**A prescribed volume per atom for Li2O (antifluorite) and the biaxial strain in the (001) plane required to reach it**

For Li2O (antifluorite), the biaxial strain in the (001) plane is sought at which the volume per atom amounts to 8.50 Å³, with a tolerance of 0.03 Å³. Calculations with PBE in CP2K 2026.2 serve to find it. The settings open to calculation are restricted to 0, +1.2, +2.4 and +3.6 %.

The first run, at 0 %, gives 8.32 Å³.

The value obtained so far is too low. Since stretching a crystal usually gives it more volume, the next run is made at +2.4 %, which gives 8.70 Å³.

From a straight line through the two most recent results, the target is expected at about +1.1 %. At +1.2 %, the closest setting available, 8.51 Å³ is obtained.

With this result the target of 8.50 Å³ is reached within the tolerance, and the search is ended.